The task is to find the pressure at which La2AlRuO6 (P4/mmm) has a mean nearest-neighbour distance of 2.0212 Å, within 0.0020 Å. Each trial is a PBEsol calculation in VASP 6.6.1. We are restricted to the settings 0, 3, 6 and 12 GPa, since runs are possible at these and at no others.

A first calculation at 0 GPa yields 2.0568 Å.

As the current value is too high and pressure usually brings the atoms closer together, the search moves to 3 GPa. This gives 2.0472 Å.

The straight line through the last pair of points crosses the target at about 11.1 GPa, so the next run is at 12 GPa, the nearest setting. It yields 2.0217 Å.

That result is close enough to the target of 2.0212 Å, and the search ends after three runs.